The aim was to identify, among 12 crystals of three elements, a crystal whose effective electron mass is 0.630 mₑ to within 0.030 mₑ, with each candidate calculated in turn by r2SCAN in GPAW 26.7.0. Structural relaxation preceded these calculations and was done with PBEsol. From earlier calculations, the minimum direct gap is available for all candidates. These values are listed below.

| candidate | structure | minimum direct gap (eV) |
|---|---|---|
| Al2PN | Cm | 1.0 |
| BPSe4 | I-4 | 1.8 |
| Cs2HgS2 | Pbam | 2.7 |
| SrTiO3 | cubic perovskite | 2.7 |
| ScBO3 | R-3c | 4.9 |
| Cs2TeCl6 | Fm-3m | 3.0 |
| CsSbF6 | R-3 | 6.2 |
| MgZn2Te3 | P3m1 | 2.0 |
| SiSnC2 | P6_3mc | 2.7 |
| GaAlN2 | R3m | 3.4 |
| Ga3In2N5 | C2 | 1.1 |
| AlGa2Sb3 | P3m1 | 0.7 |

For crystals of three elements, earlier results indicate that the effective electron mass is mostly larger where the minimum direct gap is larger. We use this to guide the choice.

Calculated first, Ga3In2N5 has an effective electron mass of 0.110 mₑ. With the result below the target, we turned to Cs2TeCl6, whose minimum direct gap of 3.0 eV is larger, and found 0.628 mₑ. With 0.628 mₑ, Cs2TeCl6 meets the target of 0.630 mₑ, after two runs.